Candidates are taken from 11 crystals of space group Pm that contain sulfur and calculated one by one with SIESTA 5.4.2 at the LDA level, until one has a formation energy within 0.0600 eV/atom of -0.6370 eV/atom.

The table lists the mean nearest-neighbour distance of every candidate, taken from earlier calculations.

| candidate | mean nearest-neighbour distance (Å) |
|---|---|
| NbRe3Se4S4 | 2.4264 |
| NbW3Se5S3 | 2.4529 |
| ReMo3Te3S5 | 2.4724 |
| W2Sn2Se7S | 2.5455 |
| ZrSi4Sn3S2O14 | 1.7388 |
| GeSnSe2S2 | 2.5326 |
| ZrHf3Se2S6 | 2.5274 |
| Mg2ZnCdSO3 | 2.0232 |
| Pb4TeSeS2 | 2.9059 |
| Ti2W2Te6SeS | 2.5930 |
| Li2H2SO | 1.4335 |

For crystals of space group Pm that contain sulfur, earlier results indicate that the formation energy is mostly higher where the mean nearest-neighbour distance is larger. Candidates are selected accordingly.

For GeSnSe2S2, the first candidate, the calculation gives -0.3280 eV/atom.

The result exceeds the target. The next choice, NbRe3Se4S4, has a smaller mean nearest-neighbour distance of 2.4264 Å and gives -0.6577 eV/atom.

This crystal fits the search, which ends after two runs.